Using r2SCAN in GPAW, we calculated the electron affinity for one candidate at a time in order to find which of 13 sheets that contain selenium reaches 3.784 eV within 0.070 eV. The structures were not relaxed in this step but had already been optimised with PBE+D3(BJ).

Prior calculations have established the band gap of all the candidates, and we summarise them as follows.

\begin{tabular}{lrr}
\hline
candidate & form & band gap (eV) \\
\hline
Bi2Te2Se & turned 180°, Te over Te & 0.975 \\
Al2SeS & 2 layers & 1.974 \\
PtSe2 & parallel, Se over a deeper Se & 0.358 \\
SnSe2 & parallel, Se over Sn & 0.753 \\
ZrSe2 & 4 layers & 0.524 \\
Hf3Te2SeS3 & 2 layers & 0.288 \\
HfSn3Se8 & single layer & 0.327 \\
InSe & parallel, Se over Se & 1.608 \\
MoSeS & 2 layers & 0.947 \\
HfSnSe4 & single layer & 0.902 \\
MoSe2 & 3 layers & 1.045 \\
GaSe & 4 layers & 1.600 \\
WSe2 & 2 layers & 1.429 \\
\hline
\end{tabular}

In previous work on sheets that contain selenium, crystals with a larger band gap were found for the most part to have a smaller electron affinity. This observation informed the order in which candidates were examined.

1. The first candidate, Hf3Te2SeS3, gave an electron affinity of 4.802 eV.
2. The result lies above the target. The next candidate, MoSe2, has a larger band gap (1.045 eV) and gave 4.126 eV.
3. A linear estimate based on the two latest results puts the target near a band gap of 1.428 eV. The nearest remaining candidate is WSe2, with 1.429 eV, which yielded 3.717 eV.

As the value lies within the tolerance, this is the crystal sought, found after three runs.